The formation energy as a selection criterion for crystals that contain calcium

The task is to find, among 11 crystals that contain calcium, one with a formation energy of -1.97 eV/atom ± 0.10 eV/atom. Candidates are calculated one after another with MACE-MPA-0 in MACE.

Before the search starts, the volume per atom of the candidates is already available from earlier calculations. The values are collected here.

\begin{tabular}{lr}
\hline
candidate & volume per atom (Å³) \\
\hline
CaMg4Sc (F-43m) & 26.0 \\
CaLaAgTeO6 (F-43m) & 14.4 \\
CaSnO2 (R3m) & 17.2 \\
Ca2TaSbO6 (I4/m) & 14.0 \\
Ca4SbAs (I4mm) & 29.9 \\
CaPt5 (P6/mmm) & 18.6 \\
SrCaNb2O6 (I-42m) & 13.1 \\
SrCaHf2O6 (Fm-3m) & 14.0 \\
Ca3MgO4 (Pm-3m) & 13.2 \\
CaZrIn2O6 (R32) & 13.5 \\
CaHfSnPbO6 (Pmm2) & 14.1 \\
\hline
\end{tabular}

A guide for the search comes from earlier results for crystals that contain calcium. Within this group, a larger volume per atom mostly goes with a higher formation energy.

We start with Ca2TaSbO6. Its formation energy comes out as -2.59 eV/atom. The value is too low, so the search turns to a larger volume per atom: CaSnO2, at 17.2 Å³, gives -2.04 eV/atom. That is within the tolerance, so this is the crystal the search was meant to find.